### A target elastic constant C11 among crystals of space group P-4m2

The aim is an elastic constant C11 of 162.5 GPa (within 5.0 GPa) among 11 crystals of space group P-4m2. r2SCAN calculations in the unnamed code treat one candidate at a time. The table below lists the volume per atom of each candidate, known from earlier calculations.

| candidate | volume per atom (Å³) |
|---|---|
| Al3CuP2Se2 | 21.061 |
| GaBP2 | 15.665 |
| Al2GaInSb4 | 30.653 |
| GaInAs2 | 25.526 |
| GaAlP2 | 20.418 |
| MgCdS2 | 23.980 |
| Al3CuP2S2 | 19.442 |
| AgInTe2 | 34.039 |
| Zn2TeSe | 25.586 |
| CdHgTeS | 30.294 |
| Gd2O3 | 16.307 |

For crystals of space group P-4m2, earlier results show that a larger volume per atom mostly goes with a lower elastic constant C11. This trend guides the choice of the next candidate.

For AgInTe2, the first candidate, the calculated elastic constant C11 is 65.9 GPa. A smaller volume per atom is needed, and MgCdS2 (23.980 Å³) is calculated next, returning 92.5 GPa. Since the value is too low, Gd2O3 is tried next, having a smaller volume per atom of 16.307 Å³. It yields 191.2 GPa. Next comes Al3CuP2S2, whose volume per atom of 19.442 Å³ is closest to the linear estimate of 18.538 Å³. Its result is 163.3 GPa. Matching the target of 162.5 GPa, this crystal is the one sought, found after four runs.